The task is to find, among 9 films that contain gallium, one with a surface energy within 0.020 J/m² of 0.919 J/m². Each candidate requires a separate LDA calculation in VASP 6.6.1.

Known mean nearest-neighbour distance of the candidates (earlier calculations):

| candidate | crystal structure | film | mean nearest-neighbour distance (Å) |
|---|---|---|---|
| GaIn2AsP2(010) | Imm2 | 6.1 Å | 2.43 |
| GaSb(110) | zinc blende | 10.8 Å | 2.61 |
| GaInSbAs(11-20) | R3m | 6.4 Å | 2.55 |
| Ga3SbP2(11-20) | P3m1 | 4.0 Å | 2.33 |
| GaAs(10-10) | wurtzite | 6.9 Å | 2.39 |
| GaIn2As3(100) | I-4m2 | 6.2 Å | 2.53 |
| GaInBiAs(11-20) | P3m1 | 8.7 Å | 2.53 |
| Sc3Ga2N5(100) | C2/m | 13.9 Å | 2.06 |
| GaP(10-10) | wurtzite | 6.6 Å | 2.28 |

Earlier results for films that contain gallium show that those with a larger mean nearest-neighbour distance mostly have a lower surface energy. This guides the choice of the next candidate.

Calculation begins with GaInSbAs(11-20), which gives 0.533 J/m². The result falls short of the target. The next candidate has a smaller mean nearest-neighbour distance: Ga3SbP2(11-20) (2.33 Å), giving 0.607 J/m². The value is below the target, which calls for a smaller mean nearest-neighbour distance. Sc3Ga2N5(100), at 2.06 Å, gives 1.855 J/m². From a straight line through the two latest results, the mean nearest-neighbour distance sought is about 2.26 Å, so GaP(10-10), whose mean nearest-neighbour distance of 2.28 Å is nearest among those remaining, is calculated next. It gives 0.838 J/m². The search ends without a result. From the results so far and the rule that guided the search, the wanted crystal should have a mean nearest-neighbour distance between 2.06 Å and 2.28 Å. No untried candidate lies in this range. The closest result is that of GaP(10-10), 0.838 J/m².